For ReSnSe3S (P3m1), the density of states near the Fermi level should come to 0.67 states/eV per atom, within 0.01 states/eV per atom, and the task is to find the biaxial strain in the (0001) plane that does this. Calculations are made with LDA in GPAW 26.7.0. The structures used here come from earlier relaxations with PBE+D3(BJ). The calculations can be set up at -3, -2, -1 and 0 %, and at no other settings.

First run: at 0 %, the value is 0.58 states/eV per atom.

The starting point was the extreme setting, and the value it produced was too low. Because no setting lies further out, the remaining candidates are all on one side. Running -1 % gives 0.61 states/eV per atom.

Linearly, the last two runs point to about -3.0 %. The run at -3 %, as close as the settings allow, gives 0.67 states/eV per atom.

With this result inside the tolerance, the search is complete after three runs.